The question is which of 11 films that contain indium has an electron affinity within 0.070 eV of 4.018 eV. Calculations with r2SCAN in VASP are made for one candidate after another.

The table below lists the band gap for each candidate. The values come from earlier calculations.

<table>
<tr><th>candidate</th><th>crystal structure</th><th>film</th><th>band gap (eV)</th></tr>
<tr><td>TaInO4(001)</td><td>P2/c</td><td>5.2 Å</td><td>3.324</td></tr>
<tr><td>In2AsP(11-20)</td><td>P3m1</td><td>8.4 Å</td><td>1.612</td></tr>
<tr><td>AlIn2Sb3(010)</td><td>Imm2</td><td>13.6 Å</td><td>1.060</td></tr>
<tr><td>KInS2(11-20)</td><td>R-3m</td><td>5.8 Å</td><td>2.159</td></tr>
<tr><td>Al2InBP4(11-20)</td><td>P3m1</td><td>7.5 Å</td><td>1.598</td></tr>
<tr><td>YSc2InN4(100)</td><td>I4/mmm</td><td>7.0 Å</td><td>1.390</td></tr>
<tr><td>AlGa2In2Sb5(11-20)</td><td>R3m</td><td>9.0 Å</td><td>0.954</td></tr>
<tr><td>GaIn2Sb3(100)</td><td>Imm2</td><td>4.5 Å</td><td>1.244</td></tr>
<tr><td>Ga2InSbAs2(11-20)</td><td>P3m1</td><td>6.4 Å</td><td>0.553</td></tr>
<tr><td>GaInTeS2(010)</td><td>Imm2</td><td>7.5 Å</td><td>2.274</td></tr>
<tr><td>AlGaIn4N6(010)</td><td>Cm</td><td>5.1 Å</td><td>0.549</td></tr>
</table>

Among films that contain indium, a larger band gap mostly goes with a smaller electron affinity, as earlier results show. The search uses this to choose the next candidate. The first candidate is YSc2InN4(100). Its electron affinity comes out as 2.388 eV. Since the result is too low, Ga2InSbAs2(11-20) is chosen next for its smaller band gap of 0.553 eV. It yields 4.572 eV. A straight line through the last two results puts the target at a band gap of about 0.765 eV. Of the crystals left, AlGa2In2Sb5(11-20) comes nearest (0.954 eV) and gives 3.890 eV. The three runs did not yield a crystal that meets the target of 4.018 eV. On the basis of the results and the search rule, such a crystal would have a band gap between 0.553 eV and 0.954 eV. There is no remaining candidate in that range. The closest value obtained was 3.890 eV, for AlGa2In2Sb5(11-20).